The task is to determine at which biaxial strain in the (001) plane the density of Sn7C (P-43m) comes to 5.80 g/cm³ within 0.01 g/cm³. Each run is a PBE calculation in VASP 6.6.1. Only the settings -4.5, -3, -1.5 and 0 % are open to calculation, so the search proceeds over this list alone.

Our first run is made at 0 %, and it gives 5.68 g/cm³.

So far the value is too low. Since stretching a crystal usually lowers its density, the next setting should lie on the side that corrects this, and we therefore try -3 %, which gives 5.81 g/cm³.

This is within the tolerance of the target, so the search ends here.

Interpolation between the calculated points puts the setting for exactly 5.80 g/cm³ at roughly -2.77 %.